Using HSE03 in the unnamed code, we calculate the band gap of one candidate after another from 13 crystals that contain germanium until one comes within 0.200 eV of 3.976 eV. All structures had first been relaxed with PBEsol, and the calculations were then done on them. The table below gives the mean atomic mass of each candidate, which is known in advance.

| candidate | mean atomic mass (u) |
|---|---|
| CaGeSnPb5O2 (Amm2) | 129.9 |
| GeO2 (P6_222) | 34.9 |
| Si9Ge5 (R3m) | 44.0 |
| Sr2CrGeO6 (P-3m1) | 39.6 |
| GaGeSbTe4 (I-4m2) | 110.6 |
| SiGe3 (P-4m2) | 61.5 |
| Si4GeSn (P-1) | 50.6 |
| Sr2MnGeO6 (P-3m1) | 39.9 |
| Co2SiGe (P2_1) | 54.6 |
| Sr2TiGeO6 (P-3m1) | 39.2 |
| SiGe5N8 (Pm) | 35.9 |
| GeSn3O8 (I-42m) | 46.4 |
| Mn3Ge2Pb (P6/mmm) | 86.2 |

Since earlier results for crystals that contain germanium show the band gap mostly to be smaller when the mean atomic mass is higher, the candidates are chosen with this in mind.

The first candidate is Sr2CrGeO6, whose band gap comes out as 0.000 eV. The result is below the target. We therefore move to a lower mean atomic mass and take GeO2 (34.9 u), which gives 4.894 eV. As the result lies above the target, the next choice is Sr2TiGeO6, with a higher mean atomic mass of 39.2 u. It gives 3.904 eV. This crystal is therefore the one we were looking for, and no further candidates need checking.